Which of 10 crystals of space group Pm has a band gap of 5.501 eV, within 0.050 eV? The band gap is calculated with HSE06 in VASP 6.6.1, one candidate at a time. Before these calculations, each structure was relaxed with PBE.

The table gives the known mean atomic mass for every candidate.

```
candidate      mean atomic mass (u)
Sc3AlN4                       27.23
Si5Ge6Sn                      57.91
Al2BAsN4                      24.47
Si5GeN8                       23.22
ScBiSb2Te4Se2                116.58
Zn2Cd2SeS3                    66.34
YAlGa3In3N8                   48.85
GaIn2BN4                      45.78
Cs2K2Ag2BiSb                 111.31
GeSnTe2                      111.63
```

Earlier results for crystals of space group Pm show that those with a higher mean atomic mass mostly have a smaller band gap. This guides the choice here.

The search starts with Sc3AlN4, which gives 2.164 eV.

Too low. Next comes Si5GeN8, with a lower mean atomic mass of 23.22 u, giving 5.471 eV.

With this result the search is complete: this crystal meets 5.501 eV.